At which biaxial strain in the (0001) plane does the static permittivity of MgZnO2 (R-3m) reach 17.6, within 0.2? Calculations with PBEsol in VASP answer this. Only the values -2.4, -1.2, 0, +1.2 and +2.4 % can be sampled in the calculations.

We start at -1.2 %. The result is 15.1. This is too low. One run does not show which way to go, so a second run is made at -2.4 %. It gives 14.3. A linear estimate from the last two runs puts the target near +2.6 %. The closest setting is +2.4 %. It gives 19.1. A straight line through the last two runs reaches the target at about +0.9 %. The nearest available setting is +1.2 %, which gives 17.5. This value is close enough to the target. The search is complete after four runs.

The runs are collected in the table that follows, in the order they were carried out.

```json
[
  {"strain (%)": -1.2, "static relative permittivity": 15.1},
  {"strain (%)": -2.4, "static relative permittivity": 14.3},
  {"strain (%)": 2.4, "static relative permittivity": 19.1},
  {"strain (%)": 1.2, "static relative permittivity": 17.5}
]
```